Finding the biaxial strain in its plane that sets the mean nearest-neighbour distance of CdO (single layer)

At which biaxial strain in its plane does the mean nearest-neighbour distance of CdO (single layer) reach 2.219 Å, within 0.004 Å? PBE calculations in VASP 6.6.1 are used to find out. Runs are available only at -2.4, -1.2, 0, +1.2 and +2.4 %.

The first run, at 0 %, gives 2.243 Å.

The current value is too high, and stretching a crystal usually moves its atoms apart. This points to -1.2 % as the next setting. It gives 2.231 Å.

The last two results, joined by a straight line, point to about -2.4 %. We run the nearest available setting, -2.4 %, and obtain 2.219 Å.

The value falls inside the tolerance, and the search ends here.

The runs described above are summarized below in chronological order.

```
strain (%)  mean nearest-neighbour distance (Å)
0                                         2.243
-1.2                                      2.231
-2.4                                      2.219
```